**Pressure and the effective electron mass of CuBiI2Br2 (P2/m)**

The task is to find the pressure that brings the effective electron mass of CuBiI2Br2 (P2/m) to 0.383 mₑ. A deviation of up to 0.007 mₑ is accepted. We use LDA+U in VASP 6.6.1. The geometries come from an earlier relaxation with PBE+D3(BJ). We can compute results at 0, 1.5, 3, 4.5 and 6 GPa, and at no other setting.

The search begins at 1.5 GPa, with a result of 0.400 mₑ. This is too high. One run does not show which way to go. So a second run is made at 0 GPa. It gives 0.419 mₑ. By a linear estimate from the last two runs, the target lies near 2.8 GPa. The closest setting is 3 GPa. Its result is 0.364 mₑ. Between the neighbouring settings 1.5 GPa and 3 GPa, the result passes the target of 0.383 mₑ. Neither result is within the tolerance. The closest value is 0.400 mₑ, from 1.5 GPa. A straight line between the two points meets the target at about 2.2 GPa.